The biaxial strain in the (001) plane at which the mean nearest-neighbour distance of ZrTi3V2N6 (Pmm2) comes to 2.063 Å, within 0.001 Å, is sought. Calculations were performed with PBEsol in VASP. No settings other than -1.6, -0.8, 0, +0.8 and +1.6 % were considered in the calculations.

The value obtained in the first run, at 0 %, is 2.078 Å.

The next run used −1.6 %, which gave 2.063 Å. This setting was chosen on the side indicated by physics, since stretching a crystal usually moves its atoms apart and the preceding value was too high.

This value lies within the tolerance, so the search was concluded after two runs.